For GePb7O8 (Cm), we look for the biaxial strain in the (001) plane that brings the volume per atom to 18.38 Å³, allowing a tolerance of 0.04 Å³. Each run is a rev-vdW-DF2 calculation in VASP. We are restricted here to a fixed set of settings, namely -2, -1, 0, +1 and +2 %.

At 0 %, the first calculation yields 18.57 Å³. We know that stretching a crystal usually gives it more volume. With the current value too high, this points to −1 % as the next setting, and the run there gives 18.37 Å³. With this, the target of 18.38 Å³ is met within the tolerance, and we stop.